The task: find the strain along [11-20] under uniaxial stress at which MoTe2 (P6_3/mmc) has a volume per atom of 25.94 Å³, to within 0.03 Å³. We compute with r2SCAN+rVV10 in VASP. The set of possible settings consists of -2, -1, 0, +1 and +2 % and nothing in between.

We start at 0 % and obtain 25.79 Å³. We know that stretching a crystal usually gives it more volume. With the current value too low, this points to +2 %, which yields 26.06 Å³.

A straight line through the last two runs reaches the target at about +1.1 %. The nearest available setting, +1 %, gives 25.92 Å³. We accept this result, since it falls within the tolerance around the target 25.94 Å³. The search ends after three runs.